Goal: a minimum direct gap of 1.63 eV for SnSiO4 (P-42_1m), within 0.01 eV, set by biaxial strain in the (001) plane. All runs are PBE calculations in VASP 6.6.1. Only the following settings are available for runs: -0.75, 0, +0.75 and +1.5 %.

At 0 %, the result is 1.73 eV. Above target, direction unknown. Next run at +0.75 %: 1.68 eV. A straight line through the last two runs reaches the target near +1.50 %. The nearest available setting, +1.5 %, gives 1.64 eV. The target is met within the tolerance, which ends the search.